## Finding a crystal with a target elastic constant C11 among crystals that contain arsenic

We want to find which of 10 crystals that contain arsenic has an elastic constant C11 of 293.08 GPa, within 3.00 GPa. We calculate the elastic constant C11 for one candidate at a time with PET-MAD-S 1.6+D3(BJ) in UPET 0.3.1. The table below lists the volume per atom for each candidate, taken from earlier calculations.

```
candidate      structure  volume per atom (Å³)
Al2SbAs              R3m                25.763
Al5SbAs3P            R3m                23.299
Al2AsPSe4S4          P-4                26.287
MoAsBr               R3m                20.529
AlGaSbAs             R3m                25.429
AlAs         zinc blende                22.584
Al5As3P2           I-4m2                21.616
Al4SbAs3             R3m                24.116
TaAs              I4_1md                17.025
In3As2P            I-4m2                27.095
```

Earlier results show a trend for crystals that contain arsenic. When their volume per atom is larger, their elastic constant C11 is mostly lower, so I let this guide the choice.

The search opens with Al2SbAs, which gives 105.25 GPa. To raise the result, we look for a crystal with a smaller volume per atom. TaAs, at 17.025 Å³, gives 291.85 GPa. That is close enough to 293.08 GPa, and the search ends with this crystal.